Which of 11 crystals of space group I4/mmm that contain nitrogen has a density of 6.627 g/cm³, within 0.300 g/cm³? To answer this, SevenNet-0 calculations in SevenNet were run for one candidate at a time.

The candidates and their known mean atomic masses are listed below.

| candidate | mean atomic mass (u) |
|---|---|
| Ti2Ta2P3N | 70.6 |
| ZrTa2N3 | 82.5 |
| Ti4CN2 | 33.1 |
| Zr2N2O | 45.3 |
| Zr4CrC2N3 | 48.3 |
| Hf2Mo3N5 | 71.5 |
| Hf4CN2 | 107.7 |
| Hf4N3 | 108.0 |
| Zr4CN2 | 57.8 |
| Y4AlN5 | 45.3 |
| HfNb2N3 | 67.7 |

The choice of candidates followed a trend seen in earlier results for crystals of space group I4/mmm that contain nitrogen: where the mean atomic mass was higher, the density was mostly higher as well.

Candidate 1, Ti2Ta2P3N, gave a density of 8.091 g/cm³. Since the value exceeded the target, Zr4CN2 was chosen for its lower mean atomic mass of 57.8 u. Its result was 6.627 g/cm³. This crystal met the target, so the search stopped here.